For 9 crystals of three elements, the bulk modulus is computed candidate by candidate with LDA in GPAW until one reaches 317.3 GPa within 5.0 GPa. For each candidate, the mean nearest-neighbour distance is available from earlier calculations and is given in the table below.

```
candidate	structure	mean nearest-neighbour distance (Å)
TaNbC2	P-3m1	2.242
CdZnS2	P-4m2	2.349
BaClF	P4/nmm	2.773
ZrHfB2	P4/mmm	2.394
In2AsP	P3m1	2.546
LiYS2	R-3m	2.662
CsCaCl3	cubic perovskite	2.842
HfNiGe	half-Heusler	2.484
ZnHg4Te5	Imm2	2.706
```

Candidates are ordered using a trend found earlier for crystals of three elements, in which a larger mean nearest-neighbour distance mostly goes with a lower bulk modulus. The first calculation, for HfNiGe, yields 170.9 GPa. The last value lies below the target. Moving to a smaller mean nearest-neighbour distance, TaNbC2 (2.242 Å) is calculated, and 315.6 GPa is obtained. The crystal therefore matches the target of 317.3 GPa within tolerance, after two runs.